Films with (10-10) faces and their electron affinities: finding a match

We have 12 films with (10-10) faces and want one whose electron affinity is 4.093 eV, plus or minus 0.100 eV. One candidate at a time, we calculate it with HSE06@PBE in GPAW. The structures weren't relaxed again. They had been relaxed with PBEsol before.

From earlier calculations, we already know the band gap of each candidate:

\begin{tabular}{lrrr}
\hline
candidate & crystal structure & film & band gap (eV) \\
\hline
GaAs(10-10) & wurtzite & 3.5 Å & 2.423 \\
MgZnO2(10-10) & R-3m & 5.2 Å & 2.295 \\
BaP2C(10-10) & R-3m & 4.5 Å & 1.955 \\
CsRbCl2(10-10) & P-3m1 & 8.0 Å & 5.792 \\
InN(10-10) & – & 12 Å, In at the surface & 0.701 \\
MgSe(10-10) & wurtzite & 18.3 Å & 3.532 \\
Ca2HN(10-10) & P-3m1 & 12.0 Å & 1.466 \\
BN(10-10) & wurtzite & 4.4 Å & 5.527 \\
Al5GaN6(10-10) & P31m & 9.4 Å & 4.111 \\
LuF3(10-10) & P-3m1 & 6.6 Å & 9.823 \\
SiGe(10-10) & wurtzite & 13.5 Å, H-capped & 1.327 \\
GaP(10-10) & wurtzite & 13.3 Å & 2.012 \\
\hline
\end{tabular}

Among films with (10-10) faces, a larger band gap has mostly gone with a smaller electron affinity in earlier results, so we can use the band gap as a guide. We start with BN(10-10), and its electron affinity comes out at 1.017 eV. The result is below the target, so we pick a crystal with a smaller band gap, namely InN(10-10) at 0.701 eV, and get 5.125 eV. The linear estimate says a band gap of about 1.913 eV. The best match left is BaP2C(10-10), with 1.955 eV, and it comes out at 2.727 eV. If we draw a straight line through the last two points, the target sits at a band gap near 1.241 eV. The closest remaining candidate is SiGe(10-10), at 1.327 eV, which gives 3.340 eV. Think of it as an interval on the number line, from 0.701 eV to 1.327 eV. That's where the band gap ought to be, given the results and the rule behind the search. Every untried candidate lies outside it. The nearest point we actually reached is SiGe(10-10), at 3.340 eV, so the search ends there.